Goal: a band gap of 1.31 eV for PbSnS2 (single layer), within 0.01 eV, by varying the biaxial strain in its plane. All runs use PBEsol in FLEUR. Geometries were relaxed with PBE in a preceding step. The available settings are -0.75, 0, +0.75 and +1.5 %. Runs at other settings are not possible.

Run 1 at +0.75 %: 1.45 eV. The value is too high. With only one run the direction is unknown, so the next run probes 0 % and gives 1.38 eV.

From a straight line through the last two results, the target lies near -0.75 %. At -0.75 %, the closest available setting, the result is 1.32 eV. The result lies within the tolerance of the target, and the search stops after three runs.

For reference, the runs described above are listed below in the order they were carried out.

| strain (%) | band gap (eV) |
|---|---|
| 0.75 | 1.45 |
| 0 | 1.38 |
| -0.75 | 1.32 |